The aim is to find the pressure at which NbP (I4_1md) has a maximum zone-centre phonon frequency without LO shift of 401 cm⁻¹ (tolerance 1 cm⁻¹). Calculations were run with PBEsol in GPAW. The available settings are limited to 0, 2, 4 and 6 GPa.

The first run, at 0 GPa, gives 392 cm⁻¹. An undershoot at the very first run, which used the outermost setting, leaves a single direction open. Moving one step in that direction, to 4 GPa, gives 401 cm⁻¹. As this is close enough to the target of 401 cm⁻¹, no further runs were needed.